## A search through crystals of space group Pmmn for a wanted bulk modulus

In this section I try to find which of 16 crystals of space group Pmmn has a bulk modulus of 187 GPa to within 6 GPa, calculating the bulk modulus of one candidate after another with PET-OMat-S in UPET 0.3.1. The following table summarises the formation energy of each candidate as known from earlier calculations.

| candidate | formation energy (eV/atom) |
|---|---|
| NiCu2Sn | -0.060 |
| Sc4GaInN6 | -1.231 |
| ScInN2 | -0.823 |
| Mn3Fe3Ge2 | -0.114 |
| MnFeCoNi | 0.044 |
| VNi4Mo | -0.164 |
| TiNiSi2 | -0.493 |
| WSiGe | -0.111 |
| ScZrN2 | -1.934 |
| Cu3Pb | 0.163 |
| TaVNi4 | -0.261 |
| HfVNi4 | -0.321 |
| SrLaPd4Ge4 | -0.778 |
| ZrVN2 | -1.351 |
| ZrHfNbCN2 | -1.312 |
| TiTaSiGe | -0.336 |

Earlier results for crystals of space group Pmmn show that those with a higher formation energy mostly have a lower bulk modulus, and this trend was used to guide the choice of candidates. Starting with NiCu2Sn, the bulk modulus comes out as 126 GPa. This is too low, so the next candidate should have a lower formation energy: SrLaPd4Ge4, with a formation energy of -0.778 eV/atom, which gives 85 GPa. Against the rule of thumb, SrLaPd4Ge4 moved the result further from the target, which shows that the formation energy alone does not decide the outcome, and the search goes on. Because the last result is too low, ZrVN2 was taken next, as its formation energy of -1.351 eV/atom is lower, and the calculation gives 244 GPa. The last two results give a straight line that reaches the target at a formation energy of roughly -1.146 eV/atom, and Sc4GaInN6, whose formation energy of -1.231 eV/atom is nearest among those left, gives 184 GPa. This value is sufficiently close to the target, so this crystal is the one the search was aiming for.